**Finding the share of Ga replaced by Al that gives LiGaO2 (R-3m) a chosen electronic permittivity**

For LiGaO2 (R-3m), the aim is an electronic permittivity of 3.75, within 0.03. The share of Ga replaced by Al is varied, and each setting is calculated with PBEsol in VASP. The accessible settings are limited to 0, 33.3, 66.7 and 100 %.

Starting at 66.7 %, the calculation returns 3.32.

The result lies below the target. A single run gives no direction, so the next run is at 0 %. This yields 3.73.

This meets the target of 3.75 within the tolerance. Two runs were needed in total.